### Progress on finding a wanted volume per atom among crystals that contain oxygen

We calculate the volume per atom of 13 crystals that contain oxygen one by one with LAK in VASP 6.6.1 until one reaches 14.3 Å³ within 0.5 Å³. Below, we list the mean atomic mass of each candidate, available before the search.

\begin{tabular}{lr}
\hline
candidate & mean atomic mass (u) \\
\hline
Sr3SnO (Pm-3m) & 79.51 \\
TiSiO4 (P-42\_1m) & 23.32 \\
MgSiO3 (Cmcm) & 20.08 \\
BeTeO4 (I-4) & 33.43 \\
LuScO3 (P3m1) & 53.58 \\
KLaO2 (R-3m) & 52.50 \\
Cs2Ga2SO3 (R-3m) & 60.67 \\
SnO2 (rutile) & 50.24 \\
TaPO5 (C2/c) & 41.70 \\
ZrHf2GeO8 (P-42m) & 54.07 \\
ScTaPb2O6 (Amm2) & 73.63 \\
NdTaZnPbO6 (F-43m) & 69.38 \\
Sc3AlO (Pm-3m) & 35.57 \\
\hline
\end{tabular}

Among crystals that contain oxygen, a higher mean atomic mass mostly goes with a larger volume per atom, according to earlier results. The search uses this to pick candidates.

Our first calculation, for TaPO5, yields a volume per atom of 12.6 Å³.

The result is too low, so we move to a crystal with a higher mean atomic mass: SnO2, with 50.24 u. It gives 12.3 Å³.

The result for SnO2 moves away from the target, against the rule of thumb, so mean atomic mass does not decide everything. We continue the search. We are below the target and move to a higher mean atomic mass: ZrHf2GeO8, at 54.07 u, yields 10.9 Å³.

Against the rule of thumb, ZrHf2GeO8 takes us further from the target. The mean atomic mass is clearly not all that counts, and we go on. We are below the target and move to a higher mean atomic mass: NdTaZnPbO6, at 69.38 u, yields 13.1 Å³.

By linear estimate from the last two results, the target lies near a mean atomic mass of 77.73 u. The closest remaining candidate, Sr3SnO at 79.51 u, gives 28.1 Å³.

A linear estimate from the last two results suggests a mean atomic mass of roughly 70.19 u. The closest remaining candidate is ScTaPb2O6, with 73.63 u, whose calculation yielded 14.3 Å³.

The result identifies this crystal as the one sought, which completes the search.